We searched 15 films that contain silicon for an ionisation energy of 4.71 eV within 0.10 eV, calculating one candidate at a time with HSE06@PBE in GPAW. Relaxation of the structures was done earlier with PBEsol. Earlier calculations give the band gap of each candidate:

```
candidate       crystal structure                              film  band gap (eV)
SiC(10-10)               wurtzite                   5.3 Å, H-capped          4.444
NaSi2N3(110)               Cmc2_1                             9.5 Å          4.292
SnSiO4(010)                P2_1/c                             9.1 Å          3.733
Si2Ge(11-20)                P-3m1                   3.9 Å, H-capped          2.781
Si3F(0001)                      –  10 Å, H-capped, F at the surface          1.314
Lu2Si2O7(110)                C2/m                             5.3 Å          5.341
Al2SiO5(001)                 Cmcm                             4.5 Å          4.540
Si3Ge2Sn(010)                Imm2                   6.0 Å, H-capped          1.749
HfSiO4(100)                Pmn2_1                             7.5 Å          5.157
Si2Ge2H(010)                    –  13 Å, H-capped, H at the surface          1.045
SiSn(11-20)                  P3m1                   8.5 Å, H-capped          1.774
MgSiO3(001)                  C2/c                             9.8 Å          4.877
Si5Se2O8(0001)                  –            9 Å, Se at the surface          3.564
Si2GeN4(001)               P2_1/m                            13.6 Å          4.455
Si2Sn(010)                   Imm2                  12.3 Å, H-capped          1.157
```

Earlier results for films that contain silicon show that those with a larger band gap mostly have a higher ionisation energy, which guides the choice.

For Al2SiO5(001), the first candidate, the result is 6.59 eV.

Above the target, hence Si2Ge(11-20) next, whose band gap of 2.781 eV is smaller. Result: 5.44 eV.

A linear estimate from the last two results points to a band gap near 1.664 eV, so we take Si3Ge2Sn(010) (1.749 eV), the nearest remaining, and get 4.87 eV.

A straight line through the last two results puts the target at a band gap of about 1.459 eV. Closest among those left is Si3F(0001) (1.314 eV), which gives 6.64 eV.

With Si3F(0001), the value went the wrong way, which shows that the band gap is not the only factor. We go on. Since the value is too high, we pick Si2Ge2H(010) with its smaller band gap (1.045 eV) and obtain 4.67 eV.

This lies close enough to the target of 4.71 eV, which makes this crystal the answer.